### Finding the share of As replaced by P that gives GaAs (zinc blende) a chosen band gap

For GaAs (zinc blende), we search for the share of As replaced by P that gives a band gap of 1.250 eV within 0.070 eV. The calculations use PBE+D3(BJ) in CP2K. The available settings are 0, 25, 50, 75 and 100 %, and no others.

The search begins at 50 %, where the result is 0.978 eV. The result falls short of the target, but one run alone does not indicate the direction. A second run at 25 % gives 0.642 eV. From a linear estimate through the last two runs, the target lies at about 70 %. The closest setting we can use is 75 %, which gives 1.263 eV. With this value inside the tolerance, no further run is needed.